The aim is to find which of 17 point defects in crystals that contain gallium has a substitution energy of 0.405 eV, within 0.070 eV. The substitution energy is calculated for one candidate at a time with PBE in the unnamed code.

Earlier calculations provide the change in volume per atom of all candidates. They are collected in the table below.

| candidate | crystal structure | defect | change in volume (%) |
|---|---|---|---|
| Ga4In2Sb5P | Pm | Cd-doped, cell of 24 atoms | -0.674 |
| AlGaW2B2 | Amm2 | Zn-doped, cell of 30 atoms | 0.030 |
| Ga2O3 | C2/m | F-doped, cell of 30 atoms | 2.968 |
| Al3Ga2 | C2/m | Zn-doped, cell of 40 atoms | -0.428 |
| AlGaInBSb4 | Cm | Ge-doped, cell of 32 atoms | 0.479 |
| GaInSbN | R3m | Si-doped, cell of 28 atoms | 0.100 |
| AlGaFeCo | P4mm | Zn-doped, cell of 32 atoms | 0.151 |
| AlGa2P3 | Imm2 | Se-doped, cell of 30 atoms | 1.095 |
| AlGa5As6 | R3 | S-doped, cell of 24 atoms | 0.153 |
| GaIn3N4 | Cm | Ge-doped, +1.2% biaxial strain in the (001) plane, cell of 32 atoms | 0.374 |
| Mn2GaTlCo4 | R-3m | Fe-doped, cell of 32 atoms | 0.052 |
| AlGa2In2Sb5 | R3m | Cd-doped, cell of 40 atoms | 0.620 |
| Ga3As2P | Cm | Ge-doped, cell of 36 atoms | 0.830 |
| Al3GaIn2N6 | P3m1 | C-doped, cell of 36 atoms | 0.988 |
| GaInHgTe4 | I-4 | Cd-doped, cell of 35 atoms | -0.737 |
| AlGa3As2P2 | Cm | Cd-doped, cell of 32 atoms | 1.285 |
| Al2GaP3 | Cm | Ge-doped, cell of 24 atoms | 0.527 |

To steer the search, the trend from earlier results for point defects in crystals that contain gallium is used. Where the change in volume per atom is larger, the substitution energy is mostly higher as well.

The search starts with Ge-doped Al2GaP3, which gives 1.801 eV. Above target. Next is Cd-doped Ga4In2Sb5P, chosen for its smaller change in volume per atom (-0.674 %), with the result 0.349 eV. This crystal meets the target, which ends the search.